We want to find the biaxial strain in the (010) plane at which NaLi2F3 (P2/m) has a minimum direct gap of 9.71 eV, within 0.01 eV. To find it, we use calculations with HSE06@PBE, carried out in GPAW 26.7.0. These calculations start from structures that had been relaxed with PBEsol, not with the method used for the values themselves. Calculations are available only at the following settings: -1, -0.5, 0, +0.5 and +1 %.

We start at 0 % and obtain 9.85 eV. Too high, then. One result alone does not show the direction, so the next run is at -0.5 %. The result is 9.90 eV.

Taking the last two runs and joining them with a straight line, we expect the target at roughly +1.40 %. The closest available setting, +1 %, gives 9.71 eV. That is close enough to 9.71 eV, and the search stops after three runs.